Goal: a lattice parameter c of 6.2062 Å (within 0.0200 Å) for MgBr2 (CdI2 type), to be reached by adjusting the share of Br replaced by Cl. All runs used PBE+D3(BJ) in VASP. We could run the calculations at 0, 25, 75 and 100 %, and at no other settings.

Run 1 was made at 100 % and gave 5.8466 Å.

The first run had used a setting at one end of the range, and its result was too low. Only settings on one side were left, so 25 % came next. It gave 6.1962 Å.

With 6.1962 Å at 25 %, the target was met. Search complete after two runs.